The task is to identify which of 15 films with (010) faces reaches an ionisation energy of 4.5 eV within 0.1 eV. Calculations with optB88-vdW in SIESTA 5.4.2 treat one candidate at a time. The geometries had been optimized with PBE prior to the calculations reported here.

The band gap of the candidates, as obtained in earlier calculations, is summarised in the following table.

\begin{tabular}{lrrr}
\hline
candidate & crystal structure & film & band gap (eV) \\
\hline
MgSiN2(010) & Pna2\_1 & 13.0 Å & 3.1 \\
Lu2In3N5(010) & Immm & 9.5 Å & 0.2 \\
Y2ScInN4(010) & Cm & 8.4 Å & 0.8 \\
MgZnO2(010) & Cm & 5.0 Å & 2.2 \\
Ta2O5(010) & Cmmm & 19.7 Å & 0.9 \\
SiGe5(010) & Imm2 & 6.1 Å, H-capped & 1.3 \\
LiLa2RuO6(010) & P2\_1/c & 11.6 Å & 0.3 \\
AlGaInP3(010) & Imm2 & 8.0 Å & 1.3 \\
Sc3InN4(010) & C2/m & 6.5 Å & 1.0 \\
ScAlGaN3(010) & Imm2 & 4.4 Å & 1.9 \\
AlGa2As2N(010) & Imm2 & 3.8 Å & 0.9 \\
AlGa2As3(010) & Imm2 & 18.3 Å & 1.0 \\
TiO2(010) & Pbca & 13.9 Å & 2.2 \\
Al2GaP3(010) & Cc & 11.7 Å & 1.3 \\
BaGa2As2(010) & P2\_1/c & 20.2 Å & 0.7 \\
\hline
\end{tabular}

Among films with (010) faces, a larger band gap mostly goes with a higher ionisation energy, according to earlier results. The search makes use of this. The first candidate is MgZnO2(010), with an ionisation energy of 5.5 eV. This result is too high, so the next candidate has a smaller band gap: SiGe5(010), with 1.3 eV. It gives 4.9 eV. From a linear estimate, the target corresponds to a band gap of about 0.7 eV. The search continues with BaGa2As2(010), whose band gap of 0.7 eV is nearest, and obtains 4.2 eV. Too low a value calls for a larger band gap, so AlGa2As2N(010) (0.9 eV) follows. It gives 4.6 eV. This crystal fulfils the condition, which concludes the search.